Which thickness of a film with (100) faces yields a mean nearest-neighbour distance of 2.786 Å (within 0.003 Å) for HfTi3 (Imm2)? We answer with PBEsol calculations in the unnamed plane-wave code. Runs are possible at 4.5, 6, 7.5 and 9 Å, and at no other setting.

A first run at 4.5 Å returns 2.734 Å.

The first run uses the extreme setting and gives a value that is too low. Only settings on one side remain, so the search moves to 7.5 Å, which gives 2.780 Å.

Still short of the target, we step further to 9 Å, which returns 2.787 Å.

The result meets the target 2.786 Å within the tolerance, and we stop here after three runs.